Finding the pressure that gives Rh (fcc) a chosen elastic constant C12

For Rh (fcc), we search for the pressure that gives an elastic constant C12 of 232 GPa within 4 GPa. The calculations use PBEsol in VASP 6.6.1. Calculations are possible at 0, 5, 10, 15 and 20 GPa and at no intermediate or further settings.

A first calculation at 20 GPa gives 292 GPa. A first result above the target at the outermost setting leaves only one direction open. The search therefore turns to 10 GPa and finds 251 GPa.

The last two runs, joined by a straight line, point to about 5.4 GPa. At 5 GPa, the nearest available setting, the result is 230 GPa. With this value inside the tolerance, no further run is needed.